The task is to find the share of P replaced by As at which GaIn3P4 (Amm2) has a mean nearest-neighbour distance of 2.4541 Å. A result within 0.0050 Å counts. We use PBEsol in the unnamed code. Keep in mind that we cannot pick any setting we like. Runs exist for 0, 25, 50, 75 and 100 % and nothing else.

Our starting point is 75 %. There the value is 2.5318 Å. We are too high, and one point says nothing about the slope. Next we run at 100 %, and get 2.5470 Å. The value moved away from the target. We reverse and run at 50 %. This gives 2.4947 Å. A linear estimate gives about 11 %. We pick 0 %, the closest available setting. The run gives 2.4529 Å. That meets the tolerance. No further runs are needed.

Below, each run appears once, in the order in which it was made.

| share replaced (%) | mean nearest-neighbour distance (Å) |
|---|---|
| 75 | 2.5318 |
| 100 | 2.5470 |
| 50 | 2.4947 |
| 0 | 2.4529 |